Pressure required for a target lattice parameter a in TiAlBi2O6 (I4/m)

Calculations with LDA in VASP are used to find the pressure at which TiAlBi2O6 (I4/m) has a lattice parameter a of 5.2765 Å, within 0.0050 Å. Only the settings 0, 3, 6 and 12 GPa are available for runs.

At 0 GPa, a value of 5.3272 Å is obtained in the first run.

Because pressure usually shortens the lattice parameters, and the value so far is too high, the search was moved to 3 GPa. A value of 5.3010 Å was found.

By linear estimate, the target should be reached at about 5.8 GPa. The next run is therefore made at 6 GPa, which gives 5.2764 Å.

The result is close enough to 5.2765 Å, so the search is ended. In total, three runs were made.